Among 8 films with (11-20) faces that contain germanium, a crystal with an electron affinity of 3.24 eV ± 0.01 eV is sought. Candidates are calculated one after another using CP2K at the PBE level. Values of mean nearest-neighbour distance from earlier calculations are given for all candidates in the following table.

| candidate | crystal structure | film | mean nearest-neighbour distance (Å) |
|---|---|---|---|
| SnGeSiC(11-20) | P3m1 | 7.4 Å | 2.0635 |
| SiGe2Pb(11-20) | P3m1 | 4.2 Å | 2.4736 |
| SiGe2C(11-20) | P3m1 | 3.6 Å | 1.9944 |
| CaSiGe(11-20) | R3m | 9.8 Å | 2.6238 |
| Si3Ge2C(11-20) | P3m1 | 3.6 Å | 2.0934 |
| SiGeSn3C3(11-20) | R3m | 3.6 Å | 1.9379 |
| Si2GeC(11-20) | P3m1 | 3.5 Å | 1.9342 |
| Si4GeC(11-20) | P3m1 | 3.6 Å | 2.0539 |

Among films with (11-20) faces that contain germanium, a larger mean nearest-neighbour distance has mostly been found together with a smaller electron affinity in earlier results, and the search is guided accordingly. Starting with SiGe2Pb(11-20), a value of 4.32 eV was obtained. Since the value was above the target, CaSiGe(11-20) was tried next, with a larger mean nearest-neighbour distance of 2.6238 Å. The result was 3.24 eV. This crystal reproduces 3.24 eV within the tolerance and is therefore the one that was looked for.